At what biaxial strain in the (0001) plane does the volume per atom of Mg2Zn4Se5S (P3m1) reach 24.610 Å³, within 0.040 Å³? This is determined by calculations with PBE in VASP. Runs can be carried out at the following settings only: -0.8, 0, +0.8 and +1.6 %.

A first run is made at 0 %. It gives 24.081 Å³. The value obtained is too low. Physically, stretching a crystal usually gives it more volume. The search accordingly proceeds to +1.6 %, with a result of 24.605 Å³. Since this is within the tolerance, the search is closed, having taken two runs in total.